### Finding the pressure that gives CdP2 (Pna2_1) a chosen mean nearest-neighbour distance

This section asks what pressure brings the mean nearest-neighbour distance of CdP2 (Pna2_1) to 2.295 Å. A tolerance of 0.002 Å applies, and the calculations use MACE-MPA-0 in MACE. Calculations are available only at 0, 1, 2, 3 and 4 GPa.

A first run at 0 GPa gives 2.304 Å. Because pressure usually brings the atoms closer together, the search can respond to a value that is too high in a definite way. It continues with 2 GPa. That run gives 2.285 Å. A straight line through the last two runs reaches the target at about 0.9 GPa. The nearest available setting is 1 GPa, which gives 2.294 Å. The target of 2.295 Å is thus met within the tolerance. The search ends after three runs.